# Which share of Ga replaced by Al gives Hf2Ga (I4/mcm) the lattice parameter a we want?

At which share of Ga replaced by Al does the lattice parameter a of Hf2Ga (I4/mcm) reach 6.79 Å, to within 0.01 Å? Calculations with PBE in VASP can answer that. Not every setting is open to calculation. Runs can be carried out at 0, 25, 50, 75 and 100 % only.

The search opens at 0 %, with a result of 6.70 Å. With the first run at a limit of the range and its value too low, the remaining candidates all lie on one side. Trying 50 % next gives 6.76 Å. A linear estimate puts the target at about 75 %. With 75 % as the closest available setting, the calculation returns 6.79 Å. This lands close enough to the target of 6.79 Å, and the search stops there.